Control of mean nearest-neighbour distance in Sr2ZrTiO6 (P4/mmm) by pressure

For Sr2ZrTiO6 (P4/mmm), the pressure is sought at which the mean nearest-neighbour distance equals 2.0929 Å to within 0.0010 Å. Each run uses LDA in the unnamed code. Calculations are available only at 0, 2, 4 and 6 GPa.

A first calculation at 4 GPa gives 2.0989 Å. It is known that pressure usually brings the atoms closer together. With the value so far too high, the search moves to 6 GPa, which yields 2.0926 Å. With this result inside the tolerance, the search is complete after two runs.